### Tuning the band gap of ZnHgS2 (Cm) by strain along [010] under uniaxial stress

The question is at which strain along [010] under uniaxial stress the band gap of ZnHgS2 (Cm) reaches 0.714 eV, within 0.008 eV. We answer it with SCAN calculations in VASP 6.6.1. Keep in mind that the geometries come from an earlier relaxation with r2SCAN. For this question, the choice is limited to -3, -1.5, 0, +1.5 and +3 %, since those are the only settings at which runs are possible.

At 0 %, the result is 0.756 eV. Since the value is too high and one run says nothing about direction, we add a run at −3 %, which yields 0.661 eV. A straight line through the last two runs reaches the target at about −1.3 %. The nearest available setting is −1.5 %, which gives 0.713 eV. This is acceptably close to the target of 0.714 eV, so the search is complete.